### How the strain along [001] under uniaxial stress sets the transverse strain of ZrO2 (P4_2/nmc)

Our aim is a transverse strain of -0.115 % for ZrO2 (P4_2/nmc), within 0.030 %, by choosing the strain along [001] under uniaxial stress. We find the right setting through PBEsol calculations done with VASP. Keep in mind that runs are possible at -2.4, -1.2, +1.2 and +2.4 % and at no other settings.

At -2.4 %, the first calculation yields 0.283 %. We know that a crystal that is stretched in one direction usually shrinks across it. With the current value too high, this points to -1.2 % as the next setting, and the run there gives 0.136 %. By a linear estimate through the last two runs, the target lies near +0.8 %. The run at +1.2 %, the nearest available setting, gives -0.129 %. This is within the tolerance, so the search ends here.